## On the choice of biaxial strain in the (010) plane for a specified density in Ta2WMoSe8 (Pmm2)

Calculations with LDA, carried out in SIESTA 5.4.2, are used to find the biaxial strain in the (010) plane at which Ta2WMoSe8 (Pmm2) has a density of 8.233 g/cm³, to within 0.020 g/cm³. At settings other than 0, +1.2, +2.4 and +3.6 %, no runs could be done.

The calculation at +2.4 % serves as a starting point and gives 8.378 g/cm³.

It is known that stretching a crystal usually lowers its density. With the current value too high, the search therefore moves to +3.6 %, where the result is 8.226 g/cm³. The deviation from the target is now within the tolerance, and the search is concluded.